A target electron affinity among films that contain chlorine

Which of 10 films that contain chlorine has an electron affinity of 2.838 eV, within 0.100 eV? We calculate the electron affinity for one candidate at a time with PBEsol in VASP 6.6.1. All calculations start from structures that had already been relaxed with PBE. The table below summarizes what earlier calculations give for the band gap of each candidate.

```
candidate,crystal structure,film,band gap (eV)
Tl3ICl2(11-20),P-6m2,9.2 Å,2.5
K2PtCl6(111),Fm-3m,17.3 Å,1.8
LiCl(11-20),wurtzite,13.7 Å,5.8
CsTlBrCl(110),P4mm,10.3 Å,3.1
RbNaICl(110),P4mm,6.5 Å,4.1
Li5I3Cl2(110),–,"11 Å, Cl at the surface",3.0
CuCl(10-10),wurtzite,6.6 Å,1.1
CuAgCl2(11-20),P3m1,3.9 Å,1.4
CsCl(110),rock salt,22.5 Å,4.2
AgCl(001),rock salt,5.6 Å,1.3
```

For films that contain chlorine, a larger band gap has mostly gone along with a smaller electron affinity in earlier results. That trend guides which candidate to try. We begin with Li5I3Cl2(110), whose electron affinity comes out as 1.811 eV. With the result below the target, we try CuAgCl2(11-20), whose band gap of 1.4 eV is smaller. Its result is 3.812 eV. A linear estimate from the last two results points to a band gap near 2.2 eV. The nearest remaining candidate is Tl3ICl2(11-20), at 2.5 eV, which yields 2.838 eV. This is the crystal we were looking for, so the search stops here.